## Finding the biaxial strain in the (100) plane that gives In3Pt3Sn2 (Pmm2) a chosen volume per atom

Here we look for the biaxial strain in the (100) plane at which the volume per atom of In3Pt3Sn2 (Pmm2) equals 22.94 Å³, within 0.01 Å³, based on MACE-MPA-0 calculations in MACE. Runs are available only at the following settings: -1, -0.5, 0, +0.5 and +1 %.

A first run at -0.5 % yields 22.88 Å³.
So far the result is too low. It is known that stretching a crystal usually gives it more volume, which points the search toward 0 %. That run gives 22.94 Å³.
That is within the tolerance, so the search ends here.